Here we search 8 crystals of space group R-3c for a mean nearest-neighbour distance of 1.4631 Å, allowing 0.0300 Å. The calculations use RPBE in GPAW and treat one candidate at a time. The table below lists the mean atomic mass of each candidate, which is already known.

```
candidate  mean atomic mass (u)
YAlO3                     32.78
ScBO3                     20.75
In2O3                     55.53
CdSiO3                    37.70
Y2O3                      45.16
Al2O3                     20.39
ZnCO3                     25.08
CdCO3                     34.48
```

Earlier results for crystals of space group R-3c show that those with a higher mean atomic mass mostly have a larger mean nearest-neighbour distance. We use this to guide the choice of candidates.

The first candidate is In2O3, and its mean nearest-neighbour distance comes out as 2.1708 Å. This is too high, so we turn to a crystal with a lower mean atomic mass: ZnCO3, whose mean atomic mass is 25.08 u. It gives 1.4762 Å. This is close enough to the target, so we have found the crystal in question.